The question: which of 14 crystals that contain fluorine has a band gap of 9.0 eV, within 0.3 eV? The band gap is calculated with LDA in FLEUR MaX-R8.1, for one candidate at a time. The calculations used structures already relaxed with a different method, PBEsol.

The mean atomic mass of each candidate is known in advance. Here it is.

| candidate | mean atomic mass (u) |
|---|---|
| BaCdCl2F2 (R-3m) | 59.8 |
| Ni2NF (P-4m2) | 37.6 |
| K3LiF4 (Pm-3m) | 25.0 |
| CaMgF4 (P4/mmm) | 23.4 |
| LiF (rock salt) | 13.0 |
| BaCdF4 (R-3m) | 54.3 |
| Cs2AlAgF6 (Fm-3m) | 51.5 |
| CsMgF3 (cubic perovskite) | 42.8 |
| TiNF (half-Heusler) | 27.0 |
| SnF2 (fluorite) | 52.2 |
| Cs2HgF4 (I4/mmm) | 77.5 |
| MgF2 (rutile) | 20.8 |
| BeHgF3 (cubic perovskite) | 53.3 |
| ZnF2 (rutile) | 34.5 |

Earlier results for crystals that contain fluorine show a pattern. Those with a higher mean atomic mass mostly have a smaller band gap. This guides our choice.

Our first choice is ZnF2. The calculation gives 3.4 eV. The result is below the target. We move to LiF, with a lower mean atomic mass of 13.0 u. Its result is 9.0 eV. So this crystal is the one sought. We stop here.